HgSnPb3S5 (I4mm): finding the pressure that gives a chosen lattice parameter c

Which pressure brings the lattice parameter c of HgSnPb3S5 (I4mm) to 28.84 Å, within 0.02 Å? Calculations with vdW-DF-cx, carried out in SIESTA 5.4.2, settle this. The available runs are limited to 0, 1, 2 and 4 GPa.

The first run, at 4 GPa, gives 28.50 Å. The current value is too low. Since pressure usually shortens the lattice parameters, the setting should move accordingly. The next run uses 1 GPa. Its value is 28.85 Å. This value is close enough to the target of 28.84 Å. No further run is needed.